Using PET-OMat-S in UPET, we searched for the biaxial strain in the (0001) plane at which Si3Ge (R3m) has an in-plane stress of -3.13 GPa, within 0.60 GPa. Only -3, -1.5, +1.5 and +3 % are available as settings for the runs.

A first calculation at +1.5 % yields 2.73 GPa.
The current result is too high. Because more stretching needs more tensile stress, the search moved to -3 %, which gave -6.31 GPa.
A straight line through the last two runs points to about -1.4 %. The run at -1.5 %, the nearest setting, gives -3.05 GPa.
This lies within the tolerance, which ends the search after three runs.